For Al2NiRu (Cmmm), we look for the strain along [100] under uniaxial stress that gives a volume per atom of 12.588 Å³ (within 0.008 Å³). Calculations with PBEsol in GPAW 26.7.0 will tell us. We can only run the calculation at a fixed set of settings. These are 0, +1, +2 and +3 %.

The first run is at 0 %. It gives 12.535 Å³.
We are too low at the moment. Recall that stretching a crystal usually gives it more volume. This points us to +2 %, which gives 12.648 Å³.
A linear estimate gives about +0.9 %. We pick +1 %, the closest available setting. The run gives 12.592 Å³.
That is within the tolerance, so the search ends.

Here is the full list of runs. The order is the order of calculation.

```
strain (%)  volume per atom (Å³)
0                         12.535
2                         12.648
1                         12.592
```